Adjusting the strain along [1-100] under uniaxial stress to bring HgSe (P3_221) to a target minimum direct gap

The task is to find the strain along [1-100] under uniaxial stress for which the minimum direct gap of HgSe (P3_221) equals 2.312 eV, allowing 0.005 eV. Runs are done with GLLB-SC in GPAW 26.7.0. Structures were relaxed beforehand with HSE06. We are restricted to -2.25, -1.5, -0.75 and 0 %. Any other setting cannot be run.

At 0 % the result is 2.381 eV.

An end setting was used first and its value is too high. Only one side is left to search, and -0.75 % comes next, with 2.353 eV.

From a linear estimate the target lies at about -1.85 %. The run at -1.5 %, as near as is available, gives 2.312 eV.

Inside the tolerance, so search finished. Total: three runs.